**Finding the share of Se replaced by Te that gives Zn3HgSe4 (Cm) a wanted volume per atom**

The task: find the share of Se replaced by Te at which Zn3HgSe4 (Cm) has a volume per atom of 28.13 Å³, to within 0.30 Å³. Each run is a Stillinger-Weber calculation in LAMMPS 22 Jul 2025. Only the settings 0, 25, 50, 75 and 100 % are available for runs.

The first run, at 100 %, gives 29.62 Å³.

The first result, taken at an end of the range, was too high. That leaves settings on one side only, so we go on with 75 %, which yields 28.16 Å³.

That is close enough to 28.13 Å³, so we stop.